**Finding the biaxial strain in the (111) plane that gives CdS (zinc blende) a target transverse speed of sound**

This search looks for the biaxial strain in the (111) plane at which CdS (zinc blende) reaches a transverse speed of sound of 1.935 km/s, within 0.005 km/s. I ran the calculations with PBEsol in Quantum ESPRESSO 7.5. The available settings are limited to -1, 0, +1 and +2 %, and I have no runs at any other value.

I began with a run at 0 %, which gave 1.903 km/s. With the value too low and only one run done, I chose +2 % as a probe. It gave 1.967 km/s. The linear estimate from the two latest runs is +1.0 %. Taking the nearest setting, +1 %, I obtained 1.937 km/s. The result lies within the tolerance of the target, so no further runs are needed.